The goal is the number of layers at which CdCl2 (R-3m) has a band gap of 3.398 eV, to within 0.020 eV. Each run uses LDA in FLEUR MaX-R8.1. Before these calculations, each structure was relaxed with r2SCAN+D3(BJ). The available settings are 1, 2, 3 and 5 layers. No others can be computed.

We start at 2 layers and get 3.498 eV. The value is too high. One run cannot tell the direction. We try 3 layers next and get 3.399 eV. At 3 layers we have 3.399 eV, close enough to 3.398 eV. The search ends after two runs.